Using MACE 0.3.16 with MACE-MPA-0, we calculate the mean nearest-neighbour distance of one candidate at a time until one of the 14 crystals of space group P2_1/c comes within 0.01 Å of 2.17 Å.

For every candidate we already know the mean atomic mass, as the following table shows.

```json
[
  {"candidate": "FeNiB2", "mean atomic mass (u)": 34},
  {"candidate": "Ca2Bi2O5", "mean atomic mass (u)": 64},
  {"candidate": "La2ScGaO6", "mean atomic mass (u)": 49},
  {"candidate": "LiLa2TaO6", "mean atomic mass (u)": 56},
  {"candidate": "Ba2Bi2O5", "mean atomic mass (u)": 86},
  {"candidate": "SnPSe3", "mean atomic mass (u)": 77},
  {"candidate": "YScAl2O6", "mean atomic mass (u)": 28},
  {"candidate": "IrRuO4", "mean atomic mass (u)": 60},
  {"candidate": "Sr2Bi2O5", "mean atomic mass (u)": 75},
  {"candidate": "La2ScInO6", "mean atomic mass (u)": 53},
  {"candidate": "Ba2TaBiO6", "mean atomic mass (u)": 76},
  {"candidate": "YScTi2O6", "mean atomic mass (u)": 33},
  {"candidate": "LiLa2RuO6", "mean atomic mass (u)": 48},
  {"candidate": "ZrTiO4", "mean atomic mass (u)": 34}
]
```

The search is guided by a trend seen in earlier results for crystals of space group P2_1/c, where a higher mean atomic mass mostly goes with a larger mean nearest-neighbour distance.

The search starts at Ba2Bi2O5, and the mean nearest-neighbour distance we obtain is 2.25 Å. That is too high, so we turn to a crystal with a lower mean atomic mass: Sr2Bi2O5, with 75 u. It gives 2.21 Å. From the last two results, a straight line suggests a mean atomic mass of roughly 64 u. Among the candidates still open, Ca2Bi2O5 is closest with 64 u. It gives 2.17 Å. This crystal is the one we were looking for, since its result lies within the tolerance of the target.